The task: find, among 11 crystals that contain iodine, a crystal whose density equals 4.08 g/cm³ to within 0.05 g/cm³. SCAN calculations in GPAW handle one candidate at a time. We start from the known mean atomic mass of all candidates:

| candidate | structure | mean atomic mass (u) |
|---|---|---|
| Cs2IBr | P4/mmm | 118.16 |
| CsI | CsCl type | 129.91 |
| CsRbI2 | P4/mmm | 118.04 |
| RbI | CsCl type | 106.18 |
| KI | rock salt | 83.00 |
| AgI | zinc blende | 117.39 |
| LiI | rock salt | 66.92 |
| NaI | rock salt | 74.95 |
| CsPbI3 | cubic perovskite | 144.16 |
| CaCdAsI | P-6m2 | 88.58 |
| KSr2AsI2 | P-6m2 | 90.51 |

Earlier results on crystals that contain iodine guide the search. In that group, crystals whose mean atomic mass is higher mostly have a higher density.

AgI comes first. Its density is 5.52 g/cm³. Too high, so we turn to a lower mean atomic mass and pick LiI (66.92 u). The result is 4.07 g/cm³. That matches the target 4.08 g/cm³ within the tolerance, and the search stops at this crystal after two runs.